We look for the thickness of a film with (11-20) faces that brings the ionisation energy of MgO (P6_3/mmc) to 6.80 eV, within 0.01 eV, calculating each setting with HSE06@PBE in GPAW. All structures used here come from a prior relaxation with PBE. The settings available for the runs are 3.5, 5.3, 7 and 8.8 Å, and no others.

The search opens with a run at 8.8 Å, which gives 6.59 eV. The value from the first run, made at the extreme setting, is too low. With only one direction left, we take 7 Å next. The result is 6.62 eV.

We keep going in the same direction, to 5.3 Å, since the last step did not go far enough. The result is 6.64 eV. This moved in the right direction, though not far enough. The next run is further on, at 3.5 Å, and gives 6.81 eV. That result is close enough to the target of 6.80 eV, and we stop after four runs.